**Finding the right biaxial strain in the (100) plane for a chosen density in SiO2 (C222_1)**

At which biaxial strain in the (100) plane does the density of SiO2 (C222_1) reach 2.11 g/cm³, within 0.01 g/cm³? Calculations with PET-OMAD-S in UPET can answer this. Runs were possible at a fixed set of settings only. These were 0, +1, +2 and +3 %.

At 0 %, the calculation gives 2.16 g/cm³. The search tries +2 % next and gets 2.06 g/cm³. The reason for this choice is simple. The value was too high, and stretching a crystal usually lowers its density.

A linear estimate puts the target at roughly +1.0 %. We try +1 %, the nearest setting, and get 2.11 g/cm³. The value is within the tolerance. No further runs are needed.